Search of crystals that contain zinc for a given volume per atom

Target: volume per atom of 12.09 Å³, tolerance 0.50 Å³, among 11 crystals that contain zinc. Volume per atom is computed per candidate, using PET-MAD-S 1.6 in UPET.

Mean atomic mass, already available, per candidate:

| candidate | structure | mean atomic mass (u) |
|---|---|---|
| RbZn2AsS | I-4m2 | 65 |
| ZnHgS2 | Pmn2_1 | 83 |
| ZnCd5Se6 | R3 | 92 |
| Ca2ZnN2 | I4/mmm | 35 |
| ZnHgTeS | P3m1 | 106 |
| ZnCd3Se4 | Pm | 90 |
| Zn3Cd4Te6Se | Cm | 106 |
| MgZn3PbS5 | R3m | 59 |
| ZnPbTe2 | R-3m | 132 |
| RbZnH3 | cubic perovskite | 31 |
| Zn4Sb2S | P4/mmm | 77 |

The choice follows a trend seen before in crystals that contain zinc. A higher mean atomic mass there mostly means a larger volume per atom.

Run 1, ZnCd3Se4: 27.20 Å³. The result is above target, so RbZnH3, with a lower mean atomic mass of 31 u, is next. It gives 12.08 Å³. The result is close enough to 12.09 Å³, so this crystal is the one. Search finished.